This search determines the biaxial strain in the (001) plane that gives SnPb4Se5 (I4/mmm) a strain normal to the plane of 0.44 % within 0.04 %. Each run is an RPBE calculation in SIESTA. Results can be obtained for -2, -1, +1 and +2 %, and for no setting in between or beyond.

A first run at +2 % yields −0.41 %. The value so far is too low. Since a crystal that is stretched in a plane usually gets thinner across it, the next setting is +1 %, which gives −0.20 %. The last two runs define a straight line that meets the target at about −2.0 %. Running at the nearest available setting, −2 %, gives 0.43 %. This meets the target within the tolerance. The search ends after three runs.